Goal: the biaxial strain in the (0001) plane at which the minimum direct gap of Sc3Ga2InN6 (P3m1) reaches 1.891 eV, within 0.020 eV. Calculations use r2SCAN+rVV10+SOC in the unnamed code. The available settings are -3.6, -2.4, -1.2 and 0 %. No others can be run.

First setting -3.6 %. The value comes out as 1.650 eV. Run one was at an extreme setting. The value was below the target. Only one direction is left to search. -1.2 % was tried next. Result: 1.898 eV. This is within the tolerance. The search ends here. Interpolation between the runs puts exactly 1.891 eV at about -1.27 %.